The question is which share of O replaced by As gives Y2O3 (P-3m1) a distance to the site's neighbours of 2.722 Å, within 0.009 Å. It was answered by calculations with PBEsol in the unnamed code. Bear in mind that we can only look at 0, 3.7, 5.56 and 11.11 %, since those are the settings for which runs can be done here.

The first run, at 5.56 %, gives 2.694 Å.

Too low so far, and one point is not enough to choose a direction. The second run, at 0 %, gives 2.214 Å.

That step took the value the wrong way. A run on the other side, at 11.11 %, yields 2.740 Å.

The search ends without a match. Settings 5.56 % and 11.11 % sit next to each other and bracket the target of 2.722 Å, yet both miss it by more than the tolerance. Of the two, 11.11 % comes closest at 2.740 Å, and linear interpolation puts the target at roughly 8.9 %.

The following table gathers the runs described above, listed in the sequence in which they were made.

| share replaced (%) | mean distance to neighbours (Å) |
|---|---|
| 5.56 | 2.694 |
| 0 | 2.214 |
| 11.11 | 2.740 |